The question is at which biaxial strain in the (0001) plane the volume per atom of SrMgSe2 (R-3m) reaches 25.014 Å³, within 0.050 Å³. Calculations with PBEsol in GPAW answer it. Only the settings -1.5, -0.75, 0, +0.75 and +1.5 % are available for runs.

At 0 % the result is 24.770 Å³.

It is known that stretching a crystal usually gives it more volume. The value reached so far is too low. The next run therefore uses +0.75 %. Its result is 25.000 Å³.

The tolerance is met. The search is complete after two runs.